The question is which biaxial strain in the (0001) plane brings the volume per atom of SiGe5Sn2 (R3m) to 25.3 Å³, within 0.1 Å³. Calculations with MACE-MPA-0 in MACE 0.3.16 answer it. The available settings are -3, -2, -1 and 0 %. No others can be run.

At 0 %, the first result is 25.7 Å³. The value so far is too high. It is known that stretching a crystal usually gives it more volume. This points to −2 %. The run there gave 25.0 Å³. The linear estimate from the last two runs is about −1.1 %. The closest setting on offer is −1 %. The result is 25.3 Å³. This is within the tolerance. The search ends.